# Choosing the biaxial strain in the (0001) plane for a target band gap in AlAs (wurtzite)

We want to know at what biaxial strain in the (0001) plane the band gap of AlAs (wurtzite) comes to 1.698 eV, give or take 0.030 eV. To find out, we run PBE in VASP. Calculations are limited to this set: 0, +1, +2 and +3 %.

The first run, at +1 %, gives 1.527 eV.

Too low so far. To see which way the value moves, we try +2 % and get 1.299 eV.

The linear estimate from the last two runs is about +0.2 %. At 0 %, the nearest available setting, we get 1.682 eV.

We stop at 0 %, where the value of 1.682 eV meets the target. In total we made three runs.